The question here is the biaxial strain in the (001) plane at which the minimum direct gap of GeSn3O8 (C2/m) comes to 0.562 eV, within 0.040 eV. It is answered by calculations with PBE in CP2K. Before these calculations, the structures were relaxed with PBEsol. Calculations can be done at -3, -1.5, 0, +1.5 and +3 % and at no other setting.

The search begins at 0 %, with a result of 0.904 eV.

The result exceeds the target, and a single run gives no direction. A second run at +1.5 % yields 0.730 eV.

The last two runs, joined by a straight line, point to about +2.9 %. At +3 %, the nearest setting available, the result is 0.585 eV.

With this value the target of 0.562 eV is met, and no further run is needed.